For CuRh (Cmmm), which pressure gives a lattice parameter a of 2.685 Å, within 0.002 Å? We answer this with calculations in VASP, using PBE. Only the settings 0, 3, 6 and 12 GPa are available for calculation.

A first calculation at 0 GPa yields 2.704 Å.
The current value is too high. It is known that pressure usually shortens the lattice parameters, so the appropriate next step is 3 GPa, for which the value is 2.695 Å.
A linear estimate from the last two runs puts the target at roughly 6.3 GPa. We therefore run at 6 GPa, the closest available setting, and obtain 2.686 Å.
Since this is close enough to 2.685 Å, the search ends at this point.